Determination of the strain along [010] under uniaxial stress required for a target mean nearest-neighbour distance in Ga (Cmce)

The aim was to identify the strain along [010] under uniaxial stress at which Ga (Cmce) has a mean nearest-neighbour distance of 2.5264 Å, within 0.0010 Å. To this end, MACE-MPA-0 calculations were carried out with MACE 0.3.16. No runs are possible at settings other than 0, +0.8, +1.6 and +2.4 %.

The search was started at +1.6 %, where 2.5334 Å was found. The value obtained so far was too high. Since stretching a crystal usually moves its atoms apart, the search moved to +0.8 %, which gave 2.5264 Å. The target of 2.5264 Å is thus met within the tolerance, and the search was concluded after two runs.